## Tuning the lattice parameter c of Sc2InN3 (P4/mmm) by share of Sc replaced by Y

The task is to find the share of Sc replaced by Y at which Sc2InN3 (P4/mmm) has a lattice parameter c of 13.8335 Å, to within 0.0300 Å. The calculations use r2SCAN in the unnamed code. The calculations can be set up for the following settings and no others: 0, 12.5, 62.5, 87.5 and 100 %.

The first run, at 62.5 %, gives 14.1580 Å. This is too high, and one run does not show which way to go. A second run at 100 % gives 14.4198 Å. From the last two runs, a linear estimate gives roughly 16 %. The nearest setting is 12.5 %, with a result of 13.8239 Å. The value is close enough to the target, so the search ends after three runs.